### Finding the biaxial strain in the (0001) plane that gives ZrHf3Se5S3 (P3m1) a chosen density

We look for the biaxial strain in the (0001) plane that brings the density of ZrHf3Se5S3 (P3m1) to 6.531 g/cm³, allowing a tolerance of 0.020 g/cm³. The calculations use PBE+D3(BJ) in VASP. Calculations are available only at 0, +1.2, +2.4 and +3.6 %, so the answer has to be one of these settings.

The first run, at 0 %, gives 6.661 g/cm³. Because stretching a crystal usually lowers its density and the current value is too high, the search moves to +2.4 %. The result there is 6.417 g/cm³. Fitting a straight line to the last two runs puts the target at about +1.3 %. We take +1.2 %, as close as we can get, and find 6.534 g/cm³. The result is therefore acceptable and no further runs are needed.